For Al2CoNi (P4/mmm) I look for the pressure that brings the density to 6.656 g/cm³ within 0.020 g/cm³. The runs are r2SCAN calculations done in the unnamed code. I can only run calculations at the following settings: 0, 4, 8, 12 and 16 GPa.

The first run, at 12 GPa, gives 6.555 g/cm³.

The value so far is too low. Since pressure raises the density, I move to 16 GPa, which gives 6.663 g/cm³.

The result falls inside the tolerance, and I stop the search at this point.

By interpolating between the runs I estimate that exactly 6.656 g/cm³ is reached at about 15.74 GPa.